Let us ask at what biaxial strain in the (0001) plane the band gap of GaBPN (P3m1) equals 1.292 eV, allowing a tolerance of 0.010 eV. The answer comes from calculations with HSE06@PBE, made in GPAW 26.7.0. The crystal structures had been relaxed beforehand with another method, PBEsol. Calculations are available only at the following settings: 0, +1.2, +2.4 and +3.6 %.

At 0 %, the starting point, the result is 1.360 eV. The first run used a setting at one end of the available range, and its value came out too high. Only the settings on one side of it therefore remain, and the next is +2.4 %, which gives 1.198 eV.

A straight line through the last two runs reaches the target at about +1.0 %. The nearest setting available is +1.2 %, which gives 1.291 eV. The target of 1.292 eV is thus met within the tolerance, and the search ends.